### Steering Si3P4 (P6_3/m) towards a target lattice parameter a through the pressure

We set out to find which pressure gives Si3P4 (P6_3/m) a lattice parameter a of 9.7319 Å, within 0.0090 Å, by calculating with optB88-vdW in SIESTA 5.4.2. The calculations can only be run at a fixed set of settings, however: 0, 1, 2, 3 and 4 GPa.

A first calculation at 4 GPa comes out at 9.6945 Å. So far the value is too low. Since pressure usually shortens the lattice parameters, the next setting to try is 2 GPa, which gives 9.7802 Å. Drawing a straight line through the two most recent results puts the target near 3.1 GPa. We run at 3 GPa, the closest setting on offer, and get 9.7366 Å. This falls within the tolerance of the target, and the search ends after three runs.